The search concerns LaIr3 (R-3m) and asks which pressure brings its volume per atom to 18.1 Å³, within 0.1 Å³. The answer is obtained from PET-OMat-S calculations in UPET 0.3.1. Calculations are available only at 0, 4, 8, 12 and 16 GPa.

The first run, at 12 GPa, gives 17.7 Å³. Pressure lowers the volume per atom, as is known. As the value so far is too low, the search continues with 8 GPa, which produces 18.1 Å³. This is within the tolerance of the target, and the search ends here.